## MgBi2O6 (P4_2/mnm): lattice parameter a as controlled by share of Bi replaced by As

The aim is to find the share of Bi replaced by As at which MgBi2O6 (P4_2/mnm) has a lattice parameter a of 4.8073 Å (tolerance 0.0040 Å). Calculations were run with r2SCAN in the unnamed plane-wave code. The available settings are limited to 0, 6.25, 12.5 and 25 %.

A first calculation at 6.25 % returns 4.8193 Å. The value is above the target. With only one point the direction is unclear, so 0 % is tried next, giving 4.8430 Å. The result moved further from the target. A run on the opposite side, at 12.5 %, gives 4.7994 Å. The search closes with no setting found. 12.5 % gives the closest result, 4.7994 Å, and is one of the two neighbouring settings 6.25 % and 12.5 % whose results bracket 4.8073 Å. Joining those results with a straight line gives about 10.0 % for the target.